The volume per atom of Sn2Pb3Te3Se2 (I4mm) is to be brought to 33.27 Å³, within 0.08 Å³, by choosing the strain along [110] under uniaxial stress. Each run is a PBE calculation in VASP. The available settings are -3, -1.5, 0, +1.5 and +3 %. Runs cannot be performed anywhere else.

Starting at -1.5 %, the calculation gives 32.29 Å³.

So far the result is too low, and stretching a crystal usually gives it more volume. This points to +1.5 %, where we obtain 33.05 Å³.

A straight line through the last two runs reaches the target at about +2.4 %. The nearest available setting is +3 %, which gives 33.45 Å³.

The search ends without a match. Settings +1.5 % and +3 % sit next to each other and bracket 33.27 Å³, but both miss the tolerance. Of the two, +3 % comes closest with 33.45 Å³. Interpolating linearly gives an estimate of about +2.3 % for the target.